**Tuning the maximum zone-centre phonon frequency without LO shift of B3AsP2 (Pmm2) by pressure**

At which pressure does the maximum zone-centre phonon frequency without LO shift of B3AsP2 (Pmm2) come to 875.14 cm⁻¹, within 4.00 cm⁻¹? We answer this with calculations using PBEsol in VASP. The setup permits runs at 0, 4, 8 and 16 GPa. No intermediate or further settings enter the calculation.

We begin with a run at 8 GPa. It gives 835.57 cm⁻¹.

The result falls short of the target. We test 16 GPa to learn which way the value moves and get 874.06 cm⁻¹. This is close enough to the target of 875.14 cm⁻¹, and the protocol ends after two runs.